The question was at which biaxial strain in the (001) plane the mean nearest-neighbour distance of TaVRu2 (P4/mmm) reached 2.5901 Å, within 0.0007 Å. We answered it with PBEsol calculations in VASP. The available settings were -2.25, -1.5, -0.75 and 0 %. No others could be used.

The first run was at 0 %. It gave 2.6000 Å. Stretching a crystal usually moves its atoms apart. The value so far was too high, so this fixed the side to search. We ran -1.5 % and obtained 2.5916 Å.

The last step went the right way but not far enough. The next run was at -2.25 %. It gave 2.5879 Å. The target of 2.5901 Å fell between the results for -2.25 % and -1.5 %. These were neighbours among the settings. Neither came within the tolerance. The search found no setting. The nearest result was 2.5916 Å, for -1.5 %. A linear estimate put the target at about -1.80 %.